This section determines the biaxial strain in the (0001) plane at which ScGa2InO6 (R3) attains an in-plane stress of 5.813 GPa, with a tolerance of 0.600 GPa. All runs use r2SCAN in VASP. Runs are possible at -1.5, -0.75, +0.75 and +1.5 % and at no other setting.

A first calculation at -1.5 % gives -6.351 GPa. At this stage the value is too low. Because more stretching needs more tensile stress, the search moves to -0.75 %. The result is -3.077 GPa. The last two runs define a straight line. It meets the target at roughly +1.29 %, so the next run is at +1.5 %. The value is 6.097 GPa. This meets the target of 5.813 GPa. The setting is +1.5 %, with a value of 6.097 GPa, found after three runs.